Biaxial strain in the (001) plane and the minimum direct gap of SiGeO4 (P2_1/c)

The aim is to find the biaxial strain in the (001) plane for which SiGeO4 (P2_1/c) has a minimum direct gap of 3.66 eV, to within 0.02 eV. Calculations with r2SCAN, carried out in VASP, serve this purpose. Calculations can be performed only at the following settings: 0, +0.75, +1.5 and +2.25 %.

The first run, at 0 %, gives 3.90 eV.

Because the initial run employed an extreme setting and its result exceeded the target, the search can continue in one direction only. The setting +1.5 % is taken next and yields 3.67 eV.

The result is therefore close enough to the target of 3.66 eV, and the search ends after two runs.